We search 11 crystals of space group Cm that contain nitrogen for a Debye temperature of 1357 K, within 40 K, calculating one candidate at a time with r2SCAN in the unnamed code.

We begin from the volumes per atom obtained in earlier calculations, shown for each candidate in the table that follows.

```
candidate	volume per atom (Å³)
B6AsN5	7.082
Sc3Ga2InN6	10.943
Al5Ga3As4N4	16.631
B6PN5	6.817
Sc2AlGaN4	10.189
W2P3N	14.551
Sc2AlIn3N6	14.234
ScInN2	14.911
YSc4InN6	12.153
Sc3AlGaInN6	10.763
W2PN3	11.008
```

Among crystals of space group Cm that contain nitrogen, a larger volume per atom has mostly gone together with a lower Debye temperature in earlier results. This trend, which we apply only within crystals of space group Cm that contain nitrogen, guides our choice.

The first candidate is W2P3N, whose Debye temperature comes out at 450 K. The result is too low, so we pick B6PN5, which has a smaller volume per atom of 6.817 Å³. Its calculation gives 1638 K. The result is too high, so we pick Sc2AlGaN4, which has a larger volume per atom of 10.189 Å³. Its calculation gives 812 K. Drawing a straight line through the last two results, we expect the target near a volume per atom of 7.964 Å³. The closest remaining candidate is B6AsN5 (7.082 Å³), which yields 1373 K. We have therefore found the crystal in question and can stop here.